### Finding a crystal with a set minimum direct gap among sheets that contain tellurium

Which of these 13 sheets that contain tellurium has a minimum direct gap of 0.226 eV, within 0.040 eV? To answer that, the candidates were calculated one at a time with PBE+D3(BJ) in VASP 6.6.1.

The table below lists the mean nearest-neighbour distance for each candidate, as known from earlier calculations.

| candidate | form | mean nearest-neighbour distance (Å) |
|---|---|---|
| Sb4Te5Se | 3 layers | 2.998 |
| BiTeCl | 3 layers | 2.970 |
| ScSbTeSe2 | 2 layers | 2.803 |
| LaScTe3 | single layer | 2.877 |
| Bi5SbTe9 | 2 layers | 3.068 |
| Bi2Sb4Te3Se6 | single layer | 2.870 |
| Bi2Sb2Te4SeS | 2 layers | 2.935 |
| ScBiSb2Te3Se3 | 2 layers | 2.815 |
| WMoTeS3 | single layer | 2.451 |
| Hf3TeS5 | 2 layers | 2.558 |
| In2Sb2Te3S3 | 2 layers | 2.720 |
| MoTe2 | turned 180°, Te over a hollow | 2.718 |
| Ga4TeSe3 | 2 layers | 2.484 |

For sheets that contain tellurium, earlier results suggest a trend: the mean nearest-neighbour distance and the minimum direct gap tend to move in opposite directions, so those with a larger mean nearest-neighbour distance mostly have a smaller minimum direct gap. This guides which one to pick.

The first candidate is ScBiSb2Te3Se3, and its minimum direct gap comes out at 0.559 eV. That is too high, so the next candidate should have a larger mean nearest-neighbour distance: Bi2Sb2Te4SeS, with a mean nearest-neighbour distance of 2.935 Å. It gives 0.445 eV. This is more than the target, which points toward a larger mean nearest-neighbour distance. Sb4Te5Se, with 2.998 Å, gives 0.245 eV. That does it: Sb4Te5Se gives 0.245 eV, within range of 0.226 eV, after three runs in total.